## Looking through films that contain caesium for the ionisation energy we are after

Take 11 films that contain caesium. We look for an ionisation energy of 5.648 eV, with a tolerance of 0.200 eV. We calculate one crystal after another with PBE in SIESTA.

The table below lists the band gap for each candidate. These values come from earlier calculations.

| candidate | crystal structure | film | band gap (eV) |
|---|---|---|---|
| Cs4PBr(11-20) | R-3m | 12.5 Å | 0.18 |
| CsRbLu2Se4(010) | C2/m | 10.4 Å | 1.82 |
| Cs2SnI4Br2(110) | Imm2 | 20.6 Å | 0.59 |
| Cs2O(11-20) | – | 8 Å, Cs at the surface | 0.95 |
| CsCl(001) | rock salt | 10.6 Å | 4.94 |
| Cs2PbCl6(110) | Fm-3m | 15.3 Å | 1.33 |
| CsKO(11-20) | – | 8 Å, K at the surface | 0.84 |
| CsRbO(11-20) | – | 8 Å, Rb at the surface | 0.73 |
| Cs6InAs3(010) | P2_1/m | 6.5 Å | 0.61 |
| CsI(001) | rock salt | 15.6 Å | 4.08 |
| CsNa2BO3(100) | Pmmn | 11.7 Å | 2.31 |

Earlier results give us a hint for films that contain caesium. Those with a larger band gap mostly have a higher ionisation energy as well. We let this guide the choice.

The search begins with Cs6InAs3(010). Its ionisation energy is 1.127 eV.

Below target. We go to CsCl(001), with its larger band gap of 4.94 eV, and get 5.536 eV.

That is close enough to the target. This crystal is the one, and it took two runs to find.